### Locating a target value of minimum direct gap among crystals of space group C2

The aim of this search is to identify, among 11 crystals of space group C2, one whose minimum direct gap equals 1.4 eV to within 0.2 eV. Each candidate was calculated individually with the unnamed plane-wave code at the HSE06 level. Prior to these calculations, the geometries were optimised with PBE. The table below lists the candidates together with their mean atomic mass, which is known in advance.

```
candidate   mean atomic mass (u)
ScB3O6                        17
LuB3O6                        30
LuScSi2O7                     35
ScAlSi2O7                     22
Hf3GeO8                       61
Ga3In2As5                     81
ZnHg2Te3                     142
B3BiO6                        34
LaScSi2O7                     32
MgZn3Cd2O6                    45
YSc4AlN6                      32
```

For crystals of space group C2, earlier calculations indicate that the minimum direct gap is mostly smaller where the mean atomic mass is higher. This relation informed the order in which candidates were examined. For Hf3GeO8, taken first, the result is 6.0 eV. Being above the target, this result points to a higher mean atomic mass. ZnHg2Te3, with 142 u, was therefore calculated next and gives 1.5 eV. This is the crystal sought, identified after two runs.